**Finding the pressure that gives Ge (P6_3/mmc) a target mean nearest-neighbour distance**

For Ge (P6_3/mmc), the pressure is varied until the mean nearest-neighbour distance comes to 2.432 Å within 0.006 Å. Runs use VASP 6.6.1 with PBE. Calculations can be run at 0, 1.5, 3 and 6 GPa and at no other settings.

A first run at 6 GPa yields 2.420 Å.

The value is too low, and pressure usually brings the atoms closer together. The next setting is therefore 3 GPa, with a result of 2.452 Å. The target 2.432 Å lies between the results for the neighbouring settings 3 GPa and 6 GPa, but neither is within the tolerance. The closest is 6 GPa, with 2.420 Å. A straight line between the two results reaches the target at about 4.9 GPa.